### Selection by heat capacity at 300 K from crystals of space group P-6m2

I ask which of 14 crystals of space group P-6m2 has a heat capacity at 300 K of 23.46 J/(K·mol of atoms), within 0.30 J/(K·mol of atoms), and calculate the heat capacity at 300 K for one candidate at a time with PBEsol in VASP. For each candidate, the table gives its mean nearest-neighbour distance from earlier calculations.

| candidate | mean nearest-neighbour distance (Å) |
|---|---|
| TiNbN2 | 2.14 |
| Au2SnBi | 2.83 |
| Sc7Ti | 3.10 |
| ZrWC2 | 2.23 |
| RbSrCO3F | 1.85 |
| Al3Rh | 2.61 |
| NiIr3 | 2.60 |
| Li7Mg | 3.02 |
| Al3Pt | 2.65 |
| Al3Ag | 2.80 |
| NiRh3 | 2.57 |
| NiCu3 | 2.49 |
| NbVN2 | 2.11 |
| BaScGeH | 2.50 |

Earlier results for crystals of space group P-6m2 show that those with a larger mean nearest-neighbour distance mostly have a higher heat capacity at 300 K, and I use this to guide the choice.

Beginning with Al3Pt, I get 23.81 J/(K·mol of atoms).

Too high. I therefore pick Al3Rh, whose mean nearest-neighbour distance is smaller at 2.61 Å, and obtain 23.41 J/(K·mol of atoms).

This crystal fits 23.46 J/(K·mol of atoms), and it ends the search after two runs.